On the thickness of a film with (010) faces required for a prescribed band gap of ZnGaAgSe3 (Cm)

We determine the thickness of a film with (010) faces at which the band gap of ZnGaAgSe3 (Cm) reaches 1.478 eV to within 0.030 eV, using PBEsol+D3(BJ) calculations performed with GPAW. The crystal structures were relaxed beforehand with HSE06. The available runs are restricted to settings of 4, 6, 8 and 10 Å.

We begin at 10 Å, which gives 1.268 eV. A result that is too low at the outermost setting leaves only one direction open. The subsequent run therefore used 8 Å, for which the value was 1.499 eV. With this result inside the tolerance, the search is complete after two runs in total.